For GaInTeSe (R3m) we are looking for the biaxial strain in the (0001) plane that gives a band gap of 1.31 eV, with a tolerance of 0.07 eV. The calculations use HSE06@PBE in GPAW. Before any of this, the structures had already been relaxed with PBE+D3(BJ). The settings we can run are -3, -1.5, 0, +1.5 and +3 %, and those are the only ones available to us.

First we try 0 %. The result is 0.86 eV. The result is too low, and we need a second point to know which way to move. At +3 % we get 0.00 eV. The linear estimate from the last two runs is about −1.6 %. We take −1.5 %, the nearest setting we have, which gives 1.12 eV. We keep going in the same direction, to −3 %, since the last step didn't reach the target. The result is 1.34 eV. That falls within the tolerance, so we are done.